Calculations with PBE in VASP, one candidate at a time, should find which of 8 films that contain silicon has a minimum direct gap of 2.8 eV within 0.1 eV. Earlier calculations give the mean nearest-neighbour distance of each candidate, as the following table lists.

```
candidate,crystal structure,film,mean nearest-neighbour distance (Å)
MgSiSb2(010),Pna2_1,13.5 Å,2.639
MgSiO3(0001),R-3,4.6 Å,1.821
SiSnSeO3(100),–,"9 Å, Se at the surface",1.907
BaSiN2(001),Cmce,3.8 Å,1.896
Mg3Si3S2O7(001),–,"7 Å, S at the surface",1.879
Si3Cl(111),–,"10 Å, H-capped, Cl at the surface",2.220
SiSnC2(110),I-42d,6.7 Å,1.914
HfSiC2(10-10),P6_3mc,5.8 Å,1.947
```

To choose among the candidates, the search uses what earlier results show for films that contain silicon, namely that a larger mean nearest-neighbour distance mostly comes with a smaller minimum direct gap. For BaSiN2(001), the first candidate, the calculated minimum direct gap is 1.3 eV. The result lies below the target. We therefore turn to MgSiO3(0001), whose mean nearest-neighbour distance of 1.821 Å is smaller, and obtain 3.4 eV. From a straight line through the last two results, the target corresponds to a mean nearest-neighbour distance of about 1.842 Å. Of the crystals left, Mg3Si3S2O7(001) (1.879 Å) fits best and returns 1.8 eV. The results collected so far and the rule behind the search point to a mean nearest-neighbour distance between 1.821 Å and 1.879 Å. The untried candidates do not reach into this window, so the search closes without a find. Of the crystals computed, MgSiO3(0001) comes closest, with 3.4 eV.